The biaxial strain in the (001) plane is varied until the mean nearest-neighbour distance of La2Sb (I4/mmm) comes to 3.3043 Å, within 0.0007 Å. The runs use PBEsol in SIESTA. The search is limited to the settings 0, +1.2, +2.4 and +3.6 %, since runs are possible there and nowhere else.

The first setting is 0 %, and it gives 3.2915 Å. The current result is too low, and stretching a crystal usually moves its atoms apart. The search therefore continues with +2.4 %, which gives 3.3030 Å. The value moved toward the target without reaching it. The next run is further along, at +3.6 %, and gives 3.3065 Å. The search ends without a match. Between +2.4 % and +3.6 %, two adjacent settings, the result passes 3.3043 Å, yet neither lands within the tolerance. +2.4 % comes closest, giving 3.3030 Å. Interpolating linearly between them gives a setting of about +2.8 %.